The task is to find the biaxial strain in the (0001) plane at which TiSiC2 (P3m1) has a band gap of 1.185 eV, within 0.010 eV. I use PBEsol in VASP for the calculations. Runs are available at -1.5, 0, +1.5 and +3 % and at no other setting.

Starting at −1.5 %, I obtain 0.987 eV.
Too low on the first run, at a setting that cannot be pushed further: so the remaining candidates all lie on one side. The next run uses +1.5 % and gives 1.154 eV.
Still not far enough, although the direction is right. The run at +3 % gives 1.183 eV.
That is close enough to 1.185 eV, and the search ends.